# Worked example: the biaxial strain in the (10-10) plane at which CuAuSn2 (P-3m1) reaches a given density

At what biaxial strain in the (10-10) plane does the density of CuAuSn2 (P-3m1) reach 10.05 g/cm³, to within 0.01 g/cm³? We answer this with calculations using PET-MAD-S 1.6 in UPET 0.3.1. We are restricted to the settings -2.4, -1.6, -0.8 and 0 %, since runs are possible at these and at no others.

We begin at 0 % and obtain 9.98 g/cm³.

Our value is too low at this stage. Since stretching a crystal usually lowers its density, the next setting to try is -1.6 %, and it gives 10.11 g/cm³.

A straight line through the last two runs reaches the target at about -0.86 %. The nearest available setting is -0.8 %, which gives 10.05 g/cm³.

We are within the tolerance, so the search is complete.